The task is to find, among 11 crystals of space group P-4m2, a crystal whose mean nearest-neighbour distance is 2.41 Å to within 0.02 Å. Candidates are computed one by one with PET-OMat-S in UPET 0.3.1.

As a guide, the following table lists the mean atomic mass of each candidate, which is known beforehand.

```json
[
  {"candidate": "AlGaIn2P4", "mean atomic mass (u)": 56.3},
  {"candidate": "CdSnN2", "mean atomic mass (u)": 64.8},
  {"candidate": "MnFeNi3Pt3", "mean atomic mass (u)": 109.0},
  {"candidate": "ZrHfS4", "mean atomic mass (u)": 66.3},
  {"candidate": "Al3InP4", "mean atomic mass (u)": 40.0},
  {"candidate": "V3Zn3Ga2N2", "mean atomic mass (u)": 51.6},
  {"candidate": "V3Ga2Ni3N2", "mean atomic mass (u)": 49.6},
  {"candidate": "V3Ga2Fe3N2", "mean atomic mass (u)": 48.8},
  {"candidate": "MgCdS2", "mean atomic mass (u)": 50.2},
  {"candidate": "In4SbAsP2", "mean atomic mass (u)": 89.7},
  {"candidate": "Al3Sb2As", "mean atomic mass (u)": 66.6}
]
```

Earlier results for crystals of space group P-4m2 show that those with a higher mean atomic mass mostly have a larger mean nearest-neighbour distance. This guides the choice of the next candidate. We calculate AlGaIn2P4 first and obtain 2.45 Å. To bring the value down, we pick MgCdS2, whose mean atomic mass of 50.2 u is lower. This yields 2.50 Å. The result for MgCdS2 runs against the guide and away from the target, which shows that the mean atomic mass alone does not settle the matter. The search continues. To bring the value down, we pick Al3InP4, whose mean atomic mass of 40.0 u is lower. This yields 2.41 Å. That matches 2.41 Å within the tolerance, so this crystal is the one sought, found after three runs.